## The volume per atom of KNbO3 (R3m) as a function of biaxial strain in the (11-20) plane: locating a target value

Our question concerns KNbO3 (R3m): which biaxial strain in the (11-20) plane yields a volume per atom of 12.354 Å³ within 0.040 Å³? We proceed by running PBEsol calculations in the unnamed code. Since calculations could be done at -4.5, -3, -1.5 and 0 % only, the question must be answered among these values.

At 0 %, the starting point, the result is 12.843 Å³. The value so far is too high. Since stretching a crystal usually gives it more volume, the next setting to try is -3 %, which gives 12.361 Å³. We have thus reached 12.354 Å³ within the tolerance, and the search finishes here.